# MgZn2O3 (P3m1): finding the thickness of a film with (11-20) faces that gives the wanted electron affinity

The task is to find the thickness of a film with (11-20) faces that brings the electron affinity of MgZn2O3 (P3m1) to 4.05 eV, within 0.02 eV. Calculations with PBE+D3(BJ) in CP2K 2026.2 answer it. All structures have already been relaxed with PBE, and we use them as they are. At present the workflow accepts just the settings 4.9, 6.5, 8.2 and 9.8 Å.

At 9.8 Å, the first calculation yields 4.15 eV.

At the outermost setting the first run gives a value that is too high. The remaining candidates all lie on one side, and the next run, with 8.2 Å, gives 4.06 eV. The value is close enough to 4.05 eV, so no further runs follow.